**Which of the crystals of two elements has the wanted volume per atom**

This entry looks for a volume per atom of 8.5 Å³, to within 0.9 Å³, among 15 crystals of two elements, calculating one candidate at a time with PBE in VASP.

Already available for every candidate is the mean atomic mass, listed here.

| candidate | mean atomic mass (u) |
|---|---|
| Si2I (P4/mmm) | 61.0 |
| CsAs2 (F-43m) | 94.3 |
| Si2O (Imma) | 24.1 |
| LiBi2 (P-6m2) | 141.6 |
| Zr2Ge (Cmmm) | 85.0 |
| VH6 (Pm-3m) | 8.1 |
| BaB3 (Cu3Au type) | 42.4 |
| In2O (I4/mmm) | 81.9 |
| BiSe4 (Fd-3m) | 105.0 |
| Si4P (P6/mmm) | 28.7 |
| Ti2Cl (cubic Laves) | 43.7 |
| As4Se (P-43m) | 75.7 |
| BeH2 (P1) | 3.7 |
| Zn2N (P4/mmm) | 48.3 |
| SnH7 (F-43m) | 15.7 |

Guiding the choice: in earlier results for crystals of two elements, those with a higher mean atomic mass mostly had a larger volume per atom.

For In2O, the first candidate, the calculated volume per atom is 27.0 Å³. The result lies above the target, so the search moves to a lower mean atomic mass. BeH2, at 3.7 u, gives 8.6 Å³. That matches the target within tolerance, and the search ends with this crystal.